# Tuning Sr2TiSnO6 (Fm-3m) to a wanted lattice parameter a by varying the pressure

The question is at which pressure the lattice parameter a of Sr2TiSnO6 (Fm-3m) reaches 7.91 Å, within 0.01 Å. I answered it with PET-OMat-S calculations in UPET. You can't pick an arbitrary value here. Runs are possible only at 0, 5, 10 and 15 GPa.

At 0 GPa the result is 8.06 Å.

The value so far is too high. Since pressure usually shortens the lattice parameters, the next setting to try is 10 GPa, and that gives 7.91 Å.

That is within the tolerance, so the search stops here.